## Matching a required elastic constant C33 within crystals of space group P-6m2

I am looking for a crystal among 14 crystals of space group P-6m2 whose elastic constant C33 is 279.11 GPa, give or take 5.00 GPa. Each candidate is calculated separately with EAM in LAMMPS. The table below lists the mean nearest-neighbour distance of each candidate from earlier calculations.

```
candidate,mean nearest-neighbour distance (Å)
TiCo2Ag,2.681
CoNi2Pd,2.516
Ni2Pd,2.553
Fe9Ni,2.547
Co3Cu,2.504
Co5Pd,2.506
CoNi4Pd5,2.651
Co3Pd,2.517
Cu7Au,2.589
CoCuAg2,2.719
Al7Ag,2.835
Co3Cu5,2.357
NiCu6Pt,2.518
NiAg3,2.739
```

Earlier results for crystals of space group P-6m2 show that those with a larger mean nearest-neighbour distance mostly have a lower elastic constant C33. This relation guides the choice among the candidates.

1. For Al7Ag, the first candidate, I get 134.32 GPa.
2. Below the target, so next comes Co3Cu, whose mean nearest-neighbour distance is smaller at 2.504 Å. It gives 308.50 GPa.
3. The straight line through the last two results meets the target near a mean nearest-neighbour distance of 2.560 Å, so I ran Ni2Pd, whose mean nearest-neighbour distance of 2.553 Å is the closest left. It gives 227.75 GPa.
4. From the last two runs, a straight line reaches the target at a mean nearest-neighbour distance of about 2.522 Å. I took NiCu6Pt (2.518 Å), the nearest one left, and got 254.73 GPa.
5. A straight line through the last two points gives a target mean nearest-neighbour distance of roughly 2.486 Å. Among those left, Co5Pd is closest at 2.506 Å, and its result is 303.98 GPa.
6. The value lies above the target, which points to a larger mean nearest-neighbour distance. The next candidate is Co3Pd, with 2.517 Å, and it yields 281.99 GPa.

That matches the target of 279.11 GPa, and the search ends after six runs.